Matching a wanted longitudinal speed of sound within crystals of space group P4/mmm

Among 16 crystals of space group P4/mmm, we look for one whose longitudinal speed of sound equals 7.188 km/s, within 0.200 km/s, calculating one candidate after another with PBE in the unnamed plane-wave code.

From earlier calculations, the mean nearest-neighbour distance of every candidate is already known:

| candidate | mean nearest-neighbour distance (Å) |
|---|---|
| TiNbC2 | 2.20 |
| ZnAgPt2 | 2.71 |
| ScHfN2 | 2.26 |
| Ba2SrZr3O9 | 2.27 |
| KLaSn2O6 | 2.21 |
| K6BiAs | 3.64 |
| ZnCdO2 | 2.29 |
| BaHfAl2O6 | 2.01 |
| Sn2AsP | 2.85 |
| HfAl2SnO6 | 2.00 |
| Ba2ZrNbO6 | 2.24 |
| TiTaC2 | 2.20 |
| SrHfAl2O6 | 1.99 |
| CaHfAl2O6 | 1.98 |
| BaCa4Si3 | 2.99 |
| YCd4SbO4 | 2.34 |

Among crystals of space group P4/mmm, a larger mean nearest-neighbour distance mostly goes with a lower longitudinal speed of sound, according to earlier results. The search uses this to choose among the candidates.

We start with K6BiAs, which gives 2.730 km/s. To bring the result up toward the target, we choose a smaller mean nearest-neighbour distance: YCd4SbO4 with 2.34 Å, giving 4.101 km/s. Too low, so we turn to SrHfAl2O6, whose mean nearest-neighbour distance of 1.99 Å is smaller. It gives 7.368 km/s. SrHfAl2O6 meets the target with 7.368 km/s, after three runs.